Calculations with HSE06@PBE in GPAW, carried out for one candidate at a time, are used to find which of 17 crystals of four elements has a band gap of 3.6 eV within 0.2 eV. All structures had been relaxed with LDA prior to the calculations reported here.

The table below lists the candidates together with their known mean atomic mass.

```
candidate    structure  mean atomic mass (u)
LiLaSn2O6         Pmm2                 47.93
GaBSbAs            R3m                 69.30
KTlTeCl6         F-43m                 64.86
Mg3Cd4HgTe8         Pm                109.00
Al2GaInN4        P-42m                 36.82
TaPb2BiO6         I4/m                 90.03
Al2Ga3InN6          Cm                 38.50
Ge2SnTe2Se        P3m1                 99.69
KTlTeCl6      P4_2/mmc                 64.86
LaYTa2O8            C2                 59.81
Zn3BeCd4Se8         Pm                 80.41
Cs2CdSe2O6        R-3m                 57.47
Ca4Hf3SnO12        P-1                 50.32
Al2GaAsP2         P3m1                 43.43
HfSnPb2O6       P4/mmm                 80.76
CsHgSbSe3       Cmc2_1                115.36
SiGeN2O           P2_1                 28.95
```

Earlier results for crystals of four elements show that those with a higher mean atomic mass mostly have a smaller band gap. This trend guides the choice of candidates.

1. For the first candidate, Cs2CdSe2O6, the calculation gives 5.6 eV.
2. The value lies above the target. The search therefore moves to HfSnPb2O6, with a higher mean atomic mass of 80.76 u, and obtains 3.6 eV.

This crystal thus meets the target of 3.6 eV within the tolerance and ends the search after two runs.